Which of 12 crystals of space group P3m1 has an effective hole mass of 0.242 mₑ, to within 0.030 mₑ? The effective hole mass is obtained candidate by candidate from PBE calculations in SIESTA 5.4.2. The calculations start from structures that had already been relaxed with PBEsol.

From earlier calculations, the candidates have the following values of minimum direct gap.

| candidate | minimum direct gap (eV) |
|---|---|
| HfSi4C5 | 1.35 |
| Sc3Al2InN6 | 1.39 |
| La2YScO6 | 3.74 |
| ZrHfGeO6 | 2.30 |
| NaAg2IBr2 | 1.63 |
| MgZn2CdO4 | 0.64 |
| MgZn2CdS4 | 2.11 |
| GaIn2BN4 | 0.52 |
| Zn3BeO4 | 1.49 |
| Ga2BP3 | 0.94 |
| MgZn5O6 | 1.23 |
| ZrHfTiO6 | 2.07 |

The choice of candidates rests on a trend seen in earlier results for crystals of space group P3m1, where a larger minimum direct gap mostly comes with a larger effective hole mass.

Calculated first, Zn3BeO4 has an effective hole mass of 0.756 mₑ.

This is too high, so a crystal with a smaller minimum direct gap is taken next: Ga2BP3, whose minimum direct gap is 0.94 eV. It gives 0.245 mₑ.

With its result inside the tolerance, this crystal is the one sought, and no further candidates are examined.